For InAs (zinc blende), we look for the share of In replaced by B at which the transverse speed of sound comes to 3.455 km/s, allowing 0.100 km/s either way. We use PBEsol in Quantum ESPRESSO for each calculation. Only the settings 0, 25, 50, 75 and 100 % can be used for the runs, so we have to pick from this list.

For a start, we try 100 %, which gives 4.955 km/s.

Here is what we know so far: the first run used the end of the range, and its value is too high. The remaining settings all lie on one side of it. Trying 75 % next, we get 3.457 km/s. This is close enough to 3.455 km/s: 75 % gives 3.457 km/s. In total, we made two runs.